For SiC (zinc blende), I need the biaxial strain in the (001) plane that brings the volume per atom to 10.49 Å³, within 0.03 Å³. The runs use PET-MAD-S 1.6+D3(BJ) in UPET. I can only run the calculation at -2, -1, 0, +1 and +2 %.

I start at 0 %. It gives 10.24 Å³. So far the result is too low. I know that stretching a crystal usually gives it more volume. That points to +1 %, and there I got 10.36 Å³.

A straight line through the last two runs reaches the target at about +2.1 %. The nearest setting available is +2 %, which gives 10.49 Å³. This result is within the tolerance, so no further runs are needed.